Among 14 crystals of three elements, which reaches a maximum zone-centre phonon frequency without LO shift of 594.7 cm⁻¹ to within 20.0 cm⁻¹? Calculations with UPET at the PET-MAD-S 1.6 level, one crystal at a time, decide it.

Each candidate's mean nearest-neighbour distance, from earlier calculations:

```
candidate,structure,mean nearest-neighbour distance (Å)
BaIn2P2,P6_3/mmc,2.771
In5BN6,Cm,1.954
ZnPtSn2,P-3m1,2.667
Ag6BiSb,P-6m2,2.799
ZrMoN2,C2/m,2.192
B6AsP5,Cm,1.967
Al4As3P,R3m,2.425
Ga3AlN4,P3m1,1.924
YPd2Si2,I4/mmm,2.534
TiCu4Ag,F-43m,2.541
Na2PtF6,P-3m1,2.083
HfTa2C3,P-3m1,2.247
Ge2Bi2S5,Cm,2.492
In8Sb3P5,Pm,2.604
```

Following earlier results for crystals of three elements, in which a larger mean nearest-neighbour distance mostly came with a lower maximum zone-centre phonon frequency without LO shift, the choice is made accordingly.

For Ge2Bi2S5, the first candidate, the result is 280.3 cm⁻¹. Too low. Next is Na2PtF6, with the smaller mean nearest-neighbour distance of 2.083 Å, giving 593.8 cm⁻¹. The target, 594.7 cm⁻¹, is met within tolerance, so the search ends with this crystal after two runs.